### A search over the pressure for a target mean nearest-neighbour distance of NiCu7Ag2Pt2 (Pmmm)

At which pressure does NiCu7Ag2Pt2 (Pmmm) attain a mean nearest-neighbour distance of 2.566 Å within 0.004 Å? I address this question with MACE-MPA-0 in MACE. I could only run calculations at 0, 4, 8, 12 and 16 GPa, so the answer is restricted to these settings.

At 0 GPa, the first calculation yields 2.612 Å.

At this point my result was too high. It is known that pressure usually brings the atoms closer together, so the next setting I chose was 8 GPa, and it yielded 2.568 Å. This matches the target of 2.566 Å within the tolerance, so I stopped the search after two runs.